**The mean nearest-neighbour distance of crystals that contain phosphorus: looking for a match**

Among 10 crystals that contain phosphorus, we are looking for one whose mean nearest-neighbour distance is 2.60 Å, to within 0.03 Å. Each candidate is calculated in turn with PBE+D3(BJ) in VASP. For every candidate, the mean atomic mass is known in advance and listed below.

```
candidate,structure,mean atomic mass (u)
CuBiP2Se6,P-31c,80.83
P2Te3,P2_1/c,88.95
BiP,wurtzite,119.98
InB6P7,Fmm2,28.32
Hg6BiP,P-6m2,180.44
Cu2PbP2Cl2,Fmm2,66.73
GaP,zinc blende,50.35
WMoP2Cl2,P-6m2,68.77
SnPN3,Amm2,38.34
Al4Ga2Sb3As2P,Pm,66.12
```

When choosing among crystals that contain phosphorus, it helps that a higher mean atomic mass has mostly gone with a larger mean nearest-neighbour distance in earlier results for such crystals. We let this guide the search.

1. The search opens with InB6P7, whose calculated mean nearest-neighbour distance is 1.88 Å.
2. That is too low, so next we take a crystal with a higher mean atomic mass: BiP, whose mean atomic mass is 119.98 u. It gives 2.72 Å.
3. From a straight line through the previous two results, the target should sit at a mean atomic mass near 106.89 u. The best match left is P2Te3, whose mean atomic mass is 88.95 u, and it gives 2.56 Å.

After three runs, we have to stop here. The results and the search rule point to a mean atomic mass somewhere from 88.95 u to 119.98 u, and no candidate we have not yet tried lies in that window. The nearest we came was P2Te3's value of 2.56 Å.